For Ir (fcc), a Fermi velocity of 7.88 ×10⁵ m/s is wanted, within 0.01 ×10⁵ m/s. The shear strain between [001] and [110] that gives it is found from PBEsol calculations in VASP. Runs are possible only at 0, +2.25, +4.5 and +6.75 %.

The search is started at +4.5 %. The result is 7.78 ×10⁵ m/s.

Too low a value is obtained. One run does not show the direction. A second run is therefore made at 0 %, with 7.94 ×10⁵ m/s.

A straight line through the last two results points to about +1.7 %. The closest available setting, +2.25 %, gives 7.88 ×10⁵ m/s.

With this, the tolerance is met after three runs. No further runs are made.

For reference, the runs are tabulated below in the sequence in which they were performed.

| strain (%) | mean Fermi velocity (×10⁵ m/s) |
|---|---|
| 4.5 | 7.78 |
| 0 | 7.94 |
| 2.25 | 7.88 |